Screening crystals that contain indium for a target mean nearest-neighbour distance

Problem: find a crystal among 15 crystals that contain indium with a mean nearest-neighbour distance of 2.475 Å, within 0.050 Å. Method: calculate the mean nearest-neighbour distance with r2SCAN+rVV10 in VASP, candidate by candidate. We already know the mean atomic mass of each candidate. The values are these:

\begin{tabular}{lr}
\hline
candidate & mean atomic mass (u) \\
\hline
Ga2InSbP2 (P3m1) & 73.00 \\
InBPN (P3m1) & 42.65 \\
In6Sn3Te11Se (Cm) & 120.36 \\
InBN2 (Aem2) & 38.41 \\
Ga2InSb3 (P3m1) & 103.26 \\
Y3InN4 (Pm-3m) & 54.70 \\
GaInTeSe (P-6m2) & 97.78 \\
InH2N (P3m1) & 32.71 \\
GaInAsP (P-4m2) & 72.61 \\
InPt3 (Cu3Au type) & 175.01 \\
GaInTe2 (P6\_3mc) & 109.94 \\
InAuPdSn (F-43m) & 134.23 \\
TaInSe2 (P-6m2) & 113.43 \\
In2Pb2Se5 (P-3m1) & 115.43 \\
InAu2Pd (P4/mmm) & 153.79 \\
\hline
\end{tabular}

In crystals that contain indium, as earlier results show, the mean nearest-neighbour distance is mostly larger where the mean atomic mass is higher. This points to which candidate to take.

We begin with InAu2Pd. Its mean nearest-neighbour distance comes out as 2.881 Å. To bring the value down, we pick a crystal whose mean atomic mass is lower: In2Pb2Se5, at 115.43 u. The result is 2.862 Å. The value exceeds the target, which points to a crystal with a lower mean atomic mass. Ga2InSbP2 has 73.00 u, and its calculation gives 2.466 Å. No further crystals need to be checked, since this one is within the tolerance of the target.